## Search over share of Te replaced by Se for a target volume per atom of CdHgTeS (P3m1)

At which share of Te replaced by Se does the volume per atom of CdHgTeS (P3m1) come to 27.565 Å³, within 0.100 Å³? I used PET-OMAD-S calculations in UPET to find out. Calculations are possible at 0, 33.3, 66.7 and 100 % only, and at no other setting.

I started at 33.3 %, which gives 28.583 Å³.

That is too high, and one run does not show which way to go, so I made a second run at 0 %. It gives 29.603 Å³.

A straight line through the last two runs reaches the target at about 67 %. The nearest setting available is 66.7 %, which gives 27.620 Å³.

With this result the search is finished, after three runs in total.